### Which of the films that contain tin has the surface energy we need

Goal: find, among 11 films that contain tin, a crystal whose surface energy is 0.77 J/m² give or take 0.02 J/m². Method: MACE-MPA-0, code: MACE, one crystal per run.

Earlier calculations give the mean nearest-neighbour distance for each candidate, as listed below.

```
candidate        crystal structure    film  mean nearest-neighbour distance (Å)
Ni3Sn3Bi(010)                   Cm   8.2 Å                               2.5993
AlAuSn2(11-20)               P-3m1   4.5 Å                               2.7182
SnTe(110)                rock salt   6.8 Å                               3.1296
Cs2SnI4Br2(110)               Imm2  13.7 Å                               3.0518
Ni2AuSn(001)                  Cmcm   8.6 Å                               2.6243
MgSnAs2(11-20)                 R3m   6.4 Å                               2.6104
CuSn(10-10)              NiAs type  10.7 Å                               2.6205
SrSnP(110)                  P4/nmm   9.2 Å                               2.6733
NiAuSn2(11-20)               P-3m1   8.3 Å                               2.6175
Ba2Sn3O8(110)                 C2/m   5.7 Å                               2.1328
LiInSn(110)           half-Heusler   7.1 Å                               2.9191
```

A useful guide for films that contain tin: in earlier results, a larger mean nearest-neighbour distance mostly came with a lower surface energy. We choose candidates with this in mind.

We begin with LiInSn(110) and obtain 0.43 J/m².

The result is below the target. We move to a smaller mean nearest-neighbour distance and pick MgSnAs2(11-20) (2.6104 Å), which gives 0.47 J/m².

Below target, so we go to Ba2Sn3O8(110), whose mean nearest-neighbour distance is smaller at 2.1328 Å. Result: 0.76 J/m².

That is within the tolerance, so this is the crystal we were looking for.